**Sr3ZrHfTiO9 (Amm2): finding the biaxial strain in the (100) plane that gives the wanted effective electron mass**

I looked for the biaxial strain in the (100) plane that gives Sr3ZrHfTiO9 (Amm2) an effective electron mass of 0.820 mₑ, allowing 0.004 mₑ either way. The calculations use r2SCAN in VASP. The available runs cover -1.5, -0.75, 0, +0.75 and +1.5 % and nothing in between.

The run at 0 % comes out at 0.797 mₑ. The result lies below the target. I do not yet know which way to go, so I try -1.5 %, which gives 0.755 mₑ.

A straight line through the last two runs reaches the target at about +0.82 %. The nearest setting available is +0.75 %, which gives 0.821 mₑ. At +0.75 % I get 0.821 mₑ, which meets the target of 0.820 mₑ. In total I made three runs.

I list the runs below in the same order as I carried them out.

| strain (%) | electron mass (mₑ) |
|---|---|
| 0 | 0.797 |
| -1.5 | 0.755 |
| 0.75 | 0.821 |